The pressure at which the elastic constant C12 of BAs (zinc blende) reaches 79.43 GPa, within 2.00 GPa, is determined from PBEsol calculations performed with Quantum ESPRESSO. Runs could be performed at 0, 2.5, 5 and 10 GPa only.

A value of 71.67 GPa results from the initial calculation at 0 GPa.

The value from the first run at an extreme setting was found to be too low, which left settings on one side only. 5 GPa was taken next and gave 88.57 GPa.

A straight line through the last two runs reaches the target at about 2.3 GPa. The nearest available setting, 2.5 GPa, gives 80.77 GPa.

This result is within the tolerance, so the search was concluded.

The following table gives all runs described above, in the sequence in which they were carried out.

```
pressure (GPa)  C12 (GPa)
0                   71.67
5                   88.57
2.5                 80.77
```